# NiCuAgSn (R3m): volume per atom against pressure

We search for the pressure that brings the volume per atom of NiCuAgSn (R3m) to 13.3 Å³. The tolerance is 0.1 Å³. All runs use PBEsol in the unnamed plane-wave code. Calculations can be done for 0, 5, 10 and 20 GPa and for no other setting.

The first run, at 0 GPa, gives 14.8 Å³. The current value is too high. The next setting follows from physics, because pressure lowers the volume per atom. We choose 5 GPa. It yields 14.3 Å³. The value moved toward the target but did not reach it. A run further on, at 10 GPa, gives 13.9 Å³. The last two runs, joined by a straight line, hit the target near 17.5 GPa. The closest available setting is 20 GPa, which gives 13.3 Å³. This result meets the target. The search stops after four runs.